Lattice parameter a across crystals with the Heusler structure: a search for a target value

We search among 13 crystals with the Heusler structure for one with a lattice parameter a of 6.1106 Å within 0.0500 Å, computing one candidate at a time with SevenNet-0 in SevenNet.

The candidates and their known mean atomic mass are:

\begin{tabular}{lr}
\hline
candidate & mean atomic mass (u) \\
\hline
TiNi2Sb & 71.75 \\
Fe2RuPb & 104.99 \\
LiIn2Ru & 84.41 \\
TiAlNi2 & 48.06 \\
Mn2AlW & 80.17 \\
Li2CdSn & 61.25 \\
NiAg2Sn & 98.29 \\
CuAu2Sn & 144.05 \\
LiY2Pt & 94.96 \\
CdFeCo2 & 71.53 \\
MnCo2Si & 50.22 \\
Ti2MnOs & 85.23 \\
Lu2MgGa & 110.99 \\
\hline
\end{tabular}

Among crystals with the Heusler structure, a higher mean atomic mass mostly goes with a larger lattice parameter a, according to earlier results. We use this to pick the next candidate. For NiAg2Sn, the first candidate, we obtain a lattice parameter a of 6.5259 Å. The result lies above the target. We move to a lower mean atomic mass and choose TiNi2Sb (71.75 u), which yields 6.1171 Å. This crystal is the one the search looks for, and the search ends after two runs.